# Locating the thickness of a film with (0001) faces at which WSiGe (P3_212) reaches the wanted surface energy

We look for the thickness of a film with (0001) faces that gives WSiGe (P3_212) a surface energy of 1.891 J/m², to within 0.010 J/m², using PBEsol in the unnamed plane-wave code. We can run the calculations only at 4.5, 6.7, 8.9 and 11.1 Å.

First run at 4.5 Å: 1.984 J/m².

The first run sits at an end of the available settings and comes out too high. That leaves settings on one side only. Next is 6.7 Å, which gives 1.894 J/m².

This is within the tolerance, so the search stops here.